Task: find the share of Co replaced by Zn at which the distance to the site's neighbours of YCo5 (P6/mmm) reaches 2.4295 Å, within 0.0020 Å. Calculations with PET-OMat-S in UPET. Runs are available only at 0, 3.33, 6.67 and 10 %.

Start at 6.67 %. Result: 2.4716 Å. High by more than the tolerance. Second point at 0 %: 2.4292 Å. That meets the tolerance. No further runs needed. For reference: 2.4295 Å exactly at about 0.05 % (interpolated).